We ask at which share of Si replaced by Ge the lattice parameter b of HfCo2Si2 (I4/mmm) reaches 5.293 Å, within 0.005 Å. We answer this with r2SCAN calculations in the unnamed plane-wave code. Calculations are available only at 0, 25, 50, 75 and 100 %.

At 75 %, the first calculation yields 5.313 Å. This value is too high. One run does not show the direction, so we try 50 %. It gives 5.293 Å. The target, 5.293 Å, is thus met within the tolerance. In total the search took two runs.